The search is among 12 films that contain carbon. The target is an electron affinity of 1.7 eV, within 0.1 eV. Calculations are made singly, with PBE in GPAW. Relaxation of the structures was done beforehand, with PBEsol.

Values of band gap from earlier calculations are available for all candidates. They are shown here.

| candidate | crystal structure | film | band gap (eV) |
|---|---|---|---|
| In2TeC(11-20) | R3m | 3.9 Å | 1.1 |
| HfSiC2(11-20) | R3m | 8.2 Å | 0.7 |
| CsCNO(001) | Pnma | 11.2 Å | 4.4 |
| Li2CO3(001) | C2/c | 5.6 Å | 5.0 |
| SiC(10-10) | wurtzite | 8.0 Å, H-capped | 3.1 |
| TiSiGeC(11-20) | P3m1 | 3.6 Å | 0.2 |
| ZrSiC2(10-10) | P6_3mc | 14.2 Å | 0.2 |
| NaC(110) | I4_1/acd | 9.5 Å | 3.3 |
| ScAl5SeC3S2(10-10) | – | 10 Å, Sc at the surface | 1.5 |
| Al5GaSeC3S2(10-10) | – | 10 Å, Ga at the surface | 1.5 |
| ScAlTeC(11-20) | R3m | 15.2 Å | 0.5 |
| SnC(110) | zinc blende | 3.6 Å, H-capped | 3.2 |

Among films that contain carbon, a larger band gap has mostly been found together with a smaller electron affinity. The choice of candidates is guided by this. The search begins with ScAl5SeC3S2(10-10). It gives 1.9 eV. The result is too high. A larger band gap is therefore sought. SiC(10-10) is chosen (3.1 eV), and it gives 1.8 eV. The crystal sought has therefore been found.